## Finding the biaxial strain in the (001) plane that gives YMgAuPb (F-43m) a chosen density

The aim is to find the biaxial strain in the (001) plane at which YMgAuPb (F-43m) has a density of 9.43 g/cm³, within 0.01 g/cm³. Each run is an AM05 calculation in VASP. Only -1, 0, +1 and +2 % are possible as settings for the runs.

The first setting is 0 %, and it gives 9.48 g/cm³.

The current result is too high, and stretching a crystal usually lowers its density. The search therefore continues with +1 %, which gives 9.43 g/cm³.

This is within the tolerance. The search is complete.